Mean nearest-neighbour distance of Si2GeN4 (P2_1/m) and the biaxial strain in the (010) plane required for a given value

This entry determines, by calculations with PBEsol in VASP 6.6.1, the biaxial strain in the (010) plane that brings the mean nearest-neighbour distance of Si2GeN4 (P2_1/m) to 1.754 Å within 0.001 Å. The settings open to calculation are restricted to -1, -0.5, 0, +0.5 and +1 %.

The initial run is made at 0 % and gives 1.749 Å.
The search has so far produced a value that is too low. Because stretching a crystal usually moves its atoms apart, it proceeds to +1 %, where the result is 1.759 Å.
Drawing a straight line through the two latest results gives roughly +0.50 %. The run is made at +0.5 %, the nearest available, and returns 1.754 Å.
This falls within the tolerance of the target, so the search ends.

The runs described above are listed below in the order in which they were carried out.

```
strain (%)  mean nearest-neighbour distance (Å)
0                                         1.749
1                                         1.759
0.5                                       1.754
```